# Searching crystals with the zinc-blende structure for a target effective hole mass

This search covers 10 crystals with the zinc-blende structure. The goal is an effective hole mass of 0.123 mₑ, within 0.010 mₑ. Each candidate is calculated in turn with TPSS in VASP. The following values of the minimum direct gap were calculated earlier. There is one per candidate.

```
candidate  minimum direct gap (eV)
GaN                            1.6
AlAs                           2.2
ZnSe                           1.5
GaAs                           0.4
InP                            0.6
AlP                            3.5
BN                             9.2
CdS                            1.2
BAs                            3.3
CdSe                           0.7
```

The choice of candidate relies on earlier results for crystals with the zinc-blende structure. In those results, the effective hole mass is mostly larger where the minimum direct gap is larger.

The first candidate is GaAs. Its effective hole mass comes out as 0.067 mₑ.

The value is too low. The next crystal, ZnSe, has a larger minimum direct gap of 1.5 eV. The result is 0.246 mₑ.

A linear estimate from the last two results points to a minimum direct gap near 0.7 eV. The closest remaining candidate is CdSe (0.7 eV). Its result is 0.183 mₑ.

The last result is too high. A smaller minimum direct gap should help, so InP (0.6 eV) is calculated. It gives 0.117 mₑ.

The result is within the tolerance of the target. This crystal is the answer, found after four runs.